# Finding the thickness of a film with (110) faces at which TiN (rock salt) reaches a chosen mean nearest-neighbour distance

This part asks at which thickness of a film with (110) faces the mean nearest-neighbour distance of TiN (rock salt) comes to 2.0832 Å, with a tolerance of 0.0004 Å. To answer this, calculations were run with MEAM in LAMMPS 22 Jul 2025. It should be kept in mind that runs are possible only at 6, 7.5, 9 and 10.5 Å.

The first run, at 6 Å, gives 2.0660 Å.

Since the first result was too low and it came from the setting at the very end of the range, the search had to move in the only direction left. This led to 9 Å, which gave 2.0831 Å. The run at 9 Å gives 2.0831 Å, which is close enough to 2.0832 Å. This took two runs.